Density of Zn2AsI (R3m) versus biaxial strain in the (0001) plane: search for a target value

We search for the biaxial strain in the (0001) plane that brings the density of Zn2AsI (R3m) to 5.021 g/cm³, within 0.010 g/cm³, using PBEsol calculations in VASP. Calculations are available only at -1, 0, +1 and +2 %.

The first run, at 0 %, gives 5.160 g/cm³. The result so far is too high. The search continues on the side indicated by the fact that stretching a crystal usually lowers its density, with +2 % giving 5.019 g/cm³. This lies within the tolerance, and the search is complete. An interpolation between runs gives about +1.97 % for exactly 5.021 g/cm³.